# Finding the biaxial strain in the (0001) plane at which Al3AsPN (P3m1) attains a chosen volume per atom

I sought the biaxial strain in the (0001) plane at which the volume per atom of Al3AsPN (P3m1) reaches 17.197 Å³ within 0.030 Å³, using PBEsol calculations in Quantum ESPRESSO 7.5. Calculations can be carried out only at the following settings: -2.4, -1.6, -0.8 and 0 %.

The first run, at 0 %, gave 17.553 Å³. It is known that stretching a crystal usually gives it more volume. As my value so far was too high, I moved to −0.8 %, where the calculation gave 17.385 Å³.

The last two runs, joined by a straight line, point to about −1.70 %. At −1.6 %, the closest available setting, I obtained 17.178 Å³. This lies within the tolerance around the target of 17.197 Å³, so I ended the search after three runs.